We searched for the pressure that brings the density of Al6CuIr (P-6m2) to 6.083 g/cm³ within 0.020 g/cm³, calculating each setting with PET-MAD-S 1.6 in UPET. The available runs are restricted to 0, 2.5, 5 and 10 GPa, and intermediate settings were not computed.

Starting at 0 GPa, we obtain 5.660 g/cm³. So far the result is too low. Because pressure raises the density, the search continued with 5 GPa and obtained 5.883 g/cm³. A linear estimate from the last two runs points to about 9.5 GPa. We used 10 GPa, as near to this as possible, and found 6.082 g/cm³. That is close enough to the target, 6.083 g/cm³, and the search stops here after three runs.